## How the pressure sets the lattice parameter c of Cd3BiAs2N (P-6m2)

For Cd3BiAs2N (P-6m2), we look for the pressure that brings the lattice parameter c to 11.4290 Å, allowing a tolerance of 0.0100 Å. Each run is a CHGNet 0.3.0 calculation in the chgnet package. Keep in mind that runs are possible at 0, 1.5, 3 and 4.5 GPa and at no other settings.

We begin at 0 GPa, which gives 11.6745 Å. The result is too high. Physics helps with the next choice here: pressure usually shortens the lattice parameters. Following this, we move to 3 GPa, which gives 11.3919 Å. The results at 0 GPa and 3 GPa bracket the target. A run at 1.5 GPa, in between, gives 11.4281 Å. With this, the target of 11.4290 Å is met within the tolerance, and we stop.